The biaxial strain in the (0001) plane that gives TaN (P-62m) a chosen volume per atom

Calculations with PBEsol, run in VASP, were used to find the biaxial strain in the (0001) plane that brings the volume per atom of TaN (P-62m) to 11.772 Å³, allowing a deviation of 0.030 Å³. Calculations for this entry are available only at 0, +1, +2 and +3 %.

The search begins at 0 %, where the result is 11.242 Å³.
Given that stretching a crystal usually gives it more volume, a result that is too low calls for a move toward +1 %. The run there gives 11.415 Å³.
By a linear estimate from the last two runs, the target should lie near +3.1 %. Using the closest available setting, +3 %, gives 11.775 Å³.
With this the result falls inside the tolerance, so no further runs are needed.

For reference, every run mentioned so far appears below, in the sequence in which it was performed.

```json
[
  {"strain (%)": 0, "volume per atom (Å³)": 11.242},
  {"strain (%)": 1, "volume per atom (Å³)": 11.415},
  {"strain (%)": 3, "volume per atom (Å³)": 11.775}
]
```